Finding the isotropic strain that gives Nb (bcc) a target shortest interatomic distance

At which isotropic strain does the shortest interatomic distance of Nb (bcc) reach 2.776 Å, within 0.004 Å? We answer this with r2SCAN calculations in the unnamed code. Runs are possible only at -3, -2, -0.5 and 0 %.

The first run, at 0 %, gives 2.862 Å. The value so far is too high. Since stretching the lattice lengthens the bonds, the next setting is -0.5 %. It gives 2.848 Å.

Drawing a straight line through the last two results gives about -3.07 %. At -3 %, the nearest setting, the result is 2.776 Å. The result meets the target of 2.776 Å within the tolerance. The search ends after three runs.